## Matching a wanted ionisation energy among films with (11-20) faces

Which of 11 films with (11-20) faces has an ionisation energy of 4.740 eV, within 0.060 eV? To answer this, the candidates are calculated one at a time with PBE in VASP.

The table below lists the band gap of each candidate. These values come from earlier calculations.

```
candidate         crystal structure                     film  band gap (eV)
ZnGeO3(11-20)                   R3c                   10.2 Å          1.132
In2B2AsP3(11-20)                  –   7 Å, As at the surface          0.494
Ga2S3(11-20)                   R-3c                   12.4 Å          1.253
Ga5As4P(11-20)                  R3m                    6.0 Å          0.373
In2Te3(11-20)                  R-3m                    4.3 Å          1.147
LaAlO3(11-20)                  R-3c                    5.4 Å          3.554
In5As3P2(11-20)                 R3m                    8.6 Å          0.945
AlN(11-20)                        –  11 Å, Al at the surface          2.939
Hg2TeSe(11-20)                 P3m1                    4.6 Å          1.451
MgCd2Te3(11-20)                P3m1                    9.3 Å          1.683
AlH3(11-20)                    R-3c                   11.2 Å          1.733
```

Earlier work on films with (11-20) faces gives a rule. A larger band gap mostly means a higher ionisation energy. The search follows this rule. First, In5As3P2(11-20) is calculated. The result is 5.029 eV. This lies above the target. A crystal with a smaller band gap is tried next: In2B2AsP3(11-20), at 0.494 eV. The result is 4.763 eV. This crystal fits. Two runs were made in all.